### Which biaxial strain in the (001) plane gives Fe3Co (P4/mmm) the desired strain normal to the plane

Target: a strain normal to the plane of 1.86 % for Fe3Co (P4/mmm), within 0.20 %. Setting: biaxial strain in the (001) plane. Method: PBEsol in VASP 6.6.1. Calculations are available only at -1.5, -0.75, +0.75 and +1.5 %.

The search begins at −0.75 %, with a result of 0.88 %. So far the value is too low. The next setting is −1.5 %, chosen because a crystal that is stretched in a plane usually gets thinner across it. It gives 1.78 %. This is within the tolerance of the target, so the search stops.